At what pressure does the lattice parameter a of ZrSnPb2O6 (Fm-3m) reach 8.11 Å, to within 0.01 Å? We answer this with calculations using PBEsol in VASP 6.6.1. Runs are available only at 0, 2.5, 5 and 7.5 GPa, and no intermediate settings may be used.

We begin at 0 GPa and obtain 8.21 Å. At this stage the value is too high. It is known that pressure usually shortens the lattice parameters, and so the setting 5 GPa should bring the value closer to the target. The run gives 8.14 Å. The straight line through the two latest runs meets the target at about 7.1 GPa. Taking the nearest available setting, 7.5 GPa, we find 8.10 Å. That is close enough to 8.11 Å to meet the tolerance, and the search is therefore finished.